Films with (11-20) faces: selection by ionisation energy

The aim is to find, among 10 films with (11-20) faces, one with an ionisation energy of 6.60 eV to within 0.07 eV. Candidates are calculated one after another using PBE0@PBE in GPAW 26.7.0. For the relaxation of the structures, which was done first, PBE was used.

For each candidate, the band gap is known from earlier calculations and is given here.

```
candidate,crystal structure,film,band gap (eV)
Al8SbAs4P2N(11-20),–,"8 Å, N at the surface",2.6
Sr2NF(11-20),R-3m,3.8 Å,2.0
TaGaC2(11-20),R3m,6.9 Å,2.0
AlGaIn2N4(11-20),P3m1,8.4 Å,2.5
Al3As2P(11-20),P3m1,6.0 Å,1.7
ZnSiN2(11-20),P3m1,7.7 Å,3.2
SnPbSeS(11-20),R3m,4.3 Å,2.6
Sr2ClF3(11-20),R3m,8.3 Å,7.1
MgZnTe2(11-20),P3m1,6.7 Å,3.7
CsGeBr3(11-20),R3m,4.0 Å,4.5
```

Previous results show a trend within films with (11-20) faces: a larger band gap mostly goes with a higher ionisation energy. The search uses this to choose.

1. First in line is Al8SbAs4P2N(11-20). Its calculated ionisation energy is 5.96 eV.
2. Too low a result leads to MgZnTe2(11-20), a candidate with a larger band gap (3.7 eV). The calculation gives 6.49 eV.
3. A straight line through the last two results places the target at a band gap of about 3.9 eV. Of the remaining candidates, CsGeBr3(11-20) comes closest (4.5 eV), and it gives 6.67 eV.

That crystal meets the target of 6.60 eV, and the search stops here.